For PtSn (NiAs type), we vary the pressure until the elastic constant C13 matches 109.01 GPa within 1.00 GPa. All runs use PET-OMAD-S in UPET. The available settings are limited to 0, 2, 4 and 6 GPa.

At 0 GPa, the first calculation yields 89.19 GPa. The result at the extreme setting lies below the target, which leaves settings on a single side. Of these, 2 GPa is the next to run, and it returns 98.35 GPa. From a straight line through the two most recent runs, the target lies at roughly 4.3 GPa. At 4 GPa, the closest available setting, we find 108.35 GPa. This lies within the tolerance of the target, and the search ends here.